Which share of As replaced by Sb gives the wanted density of states near the Fermi level for AlAs (rock salt)

To find the share of As replaced by Sb that gives AlAs (rock salt) a density of states near the Fermi level of 0.38 states/eV per atom (within 0.01 states/eV per atom), I ran FLEUR with PBEsol at several settings. The structures were relaxed first, with r2SCAN. These calculations used them as they were. The calculations can only be done at 0, 25, 50 and 100 %, so those are the values to pick from.

The starting point was 25 %, which gave 0.42 states/eV per atom. That is too high. One run doesn't tell which way to go, so I ran a second one at 50 %. It gave 0.45 states/eV per atom. Wrong direction. I went to the other side, to 0 %, and got 0.38 states/eV per atom. This lies within the tolerance of the target. The search took three runs.